Using PBEsol in GPAW, we search for the pressure at which the lattice parameter a of Pd (fcc) comes to 3.8613 Å, allowing a deviation of 0.0020 Å. The setting must come from the list 0, 2.5, 5 and 7.5 GPa, as these are the only values at which a run is possible.

At 7.5 GPa, the starting point, the calculation yields 3.8342 Å.

So far the value is too low. Given that pressure usually shortens the lattice parameters, the search turns to 5 GPa, where the calculation yields 3.8476 Å.

A straight line through the last two runs reaches the target at about 2.4 GPa. The nearest available setting is 2.5 GPa, and it gives 3.8618 Å.

The value falls within the tolerance, which concludes the search.